This section follows a search for the strain along [11-20] under uniaxial stress at which the mean nearest-neighbour distance of MnAs2O6 (P-31m) equals 1.8957 Å within 0.0009 Å, using PBE in VASP. It is worth keeping in mind that the runs are limited to a fixed set of settings, namely -2.4, -1.6, -0.8 and 0 %.

We start at 0 % and obtain 1.9084 Å.

Our current result is too high. We know from physics that stretching a crystal usually moves its atoms apart. This points to −0.8 % as the next setting, and the calculation gives 1.9022 Å.

From a straight line through the two latest points, the target should lie near −1.64 %. The closest setting available, −1.6 %, yields 1.8963 Å.

This is within the tolerance of the target, so the search ends here.